## Search for a target ionisation energy among sheets that contain zirconium

To find which of 10 sheets that contain zirconium has an ionisation energy of 6.96 eV within 0.04 eV, candidates are calculated singly with HSE06@PBE in GPAW 26.7.0. All calculations use crystal structures relaxed previously with PBE. The following values of band gap come from earlier calculations on the candidates.

```
candidate	band gap (eV)
Zr2Se3S	1.450
Zr2SeS3	1.774
ZrSnF6	6.484
Zr2Hf2Te3Se3S2	0.622
ZrHf3S8	2.193
ZrBrN	3.094
ZrHfSnS6	1.641
Zr2Hf2Se3S5	1.691
ZrHf2S6	2.242
Zr2SnS6	1.625
```

Among sheets that contain zirconium, a larger band gap has mostly gone with a higher ionisation energy in earlier results. The search uses this to pick the next candidate. A first calculation for ZrBrN yields 7.11 eV. The result exceeds the target. ZrHf2S6, whose band gap is smaller at 2.242 eV, follows and gives 6.98 eV. This crystal meets the target of 6.96 eV, so the search stops here.